Determination of the biaxial strain in the (10-10) plane at which AlN (wurtzite) attains a target minimum direct gap

It was to be determined at which biaxial strain in the (10-10) plane the minimum direct gap of AlN (wurtzite) comes to 4.127 eV within 0.008 eV. Calculations were performed with VASP 6.6.1 at the PBE level. No runs can be carried out except at -1, -0.5, 0, +0.5 and +1 %.

Initially, +0.5 % was used, and 4.014 eV was obtained. The first value lies below the target. To establish which way to proceed, a second run was carried out at +1 %. The result was 3.969 eV. The last step went in the wrong direction. The next run was therefore made on the other side, at 0 %, and gave 4.056 eV. Drawing a straight line through the last two points yields about −0.82 % for the target. The next run was therefore performed at −1 %, giving 4.132 eV. With 4.132 eV at −1 %, the target of 4.127 eV is met. The search required four runs.